# Screening crystals with the wurtzite structure for a chosen bulk modulus

The task is to find which of 11 crystals with the wurtzite structure has a bulk modulus of 75.1 GPa, within 5.0 GPa. The bulk modulus is calculated for one candidate at a time, with r2SCAN in VASP.

The table shows the volume per atom for each candidate. These values were obtained in earlier calculations.

```
candidate	volume per atom (Å³)
MgSe	26.19
GaAs	22.75
AlP	20.49
CdS	25.47
LaN	21.84
GeC	11.93
InAs	28.49
CdO	16.47
AlAs	22.87
SiSn	27.18
GaN	11.44
```

Within crystals with the wurtzite structure, the bulk modulus is mostly lower where the volume per atom is larger. This rule from earlier results directs the search.

A first calculation for GaN yields a bulk modulus of 196.9 GPa. This result is too high. A crystal with a larger volume per atom is therefore next. This is CdS, with a volume per atom of 25.47 Å³. It gives 60.4 GPa. A linear estimate gives about 23.96 Å³ for the volume per atom. Among the remaining crystals, AlAs at 22.87 Å³ is nearest. It gives 76.3 GPa. This value is close enough to the target. No further crystal is checked.